HgSe (zinc blende): the share of Hg replaced by Cd that gives a mean nearest-neighbour distance of 2.6199 Å within 0.0007 Å is sought. Each run uses Stillinger-Weber in LAMMPS. Runs are possible only at 0, 25, 50, 75 and 100 %.

The first calculation, at 75 %, returns 2.6223 Å. Above target. One run does not show which way to go, so 100 % is tried next: 2.6197 Å. The target is met within tolerance after two runs. No further runs. Interpolated setting for exactly 2.6199 Å: about 98.1 %.